## Finding a crystal with a target maximum zone-centre phonon frequency without LO shift among crystals of space group I4/mmm

This section identifies a crystal among 11 crystals of space group I4/mmm whose maximum zone-centre phonon frequency without LO shift equals 159 cm⁻¹ within 4 cm⁻¹. Each candidate is calculated in turn with EAM in LAMMPS 22 Jul 2025. Earlier calculations provide the volume per atom of each candidate, listed in the following table.

```
candidate  volume per atom (Å³)
Ti2TaW5                  16.460
Ni2Pd                    12.380
Fe2PdPt                  12.983
TaW6                     16.090
Fe4Ni                    11.444
Fe4Pt                    11.665
Ta8W                     17.716
CoNi2Pd                  12.097
Cu4Ag5                   15.182
AlAg8                    16.990
Fe4Pd                    12.179
```

The choice of candidates follows a trend seen in earlier results for crystals of space group I4/mmm. In these, a larger volume per atom usually comes with a lower maximum zone-centre phonon frequency without LO shift. Fe4Pd comes first, with a calculated maximum zone-centre phonon frequency without LO shift of 268 cm⁻¹. The value exceeds the target. We therefore choose Ti2TaW5, whose volume per atom is larger at 16.460 Å³, and obtain 294 cm⁻¹. Against expectation, the result for Ti2TaW5 is further from the target, so the volume per atom gives only partial guidance. We keep searching. Since the result is too high, the next candidate has a larger volume per atom. Ta8W (17.716 Å³) gives 160 cm⁻¹. We reach the target with Ta8W, at 160 cm⁻¹, after three runs in total.